**Identification of a crystal with a given density of states near the Fermi level among crystals that contain niobium**

The aim was to identify, among 9 crystals that contain niobium, a crystal whose density of states near the Fermi level equals 0.31 states/eV per atom to within 0.01 states/eV per atom. Calculations at the r2SCAN+rVV10 level were run with the unnamed code for one candidate at a time. For all candidates, the mean atomic mass was known beforehand. The values are given below.

```
candidate         structure  mean atomic mass (u)
TiNbSe               P4/nmm                 73.25
NbPbO3     cubic perovskite                 69.62
ZrNb2CN2               Imm2                 52.84
HfNbW2N4               P3m1                 86.89
Sr2ZrNbO6            P4/mmm                 45.54
NbReS4                P-6m2                 67.89
Sr2HfNbO6            P4/mmm                 54.26
NbRu3              P6_3/mmc                 99.03
Sr2NbPbO6            P4/mmm                 57.13
```

Earlier results for crystals that contain niobium show that those with a higher mean atomic mass mostly have a higher density of states near the Fermi level. This is used to guide the choice of candidates.

The calculations began with NbRu3, whose density of states near the Fermi level came out as 1.29 states/eV per atom.

A result above the target was obtained, so ZrNb2CN2 was selected, having a lower mean atomic mass of 52.84 u. The calculation gave 0.31 states/eV per atom.

This crystal is therefore the one that was sought, and the search is ended.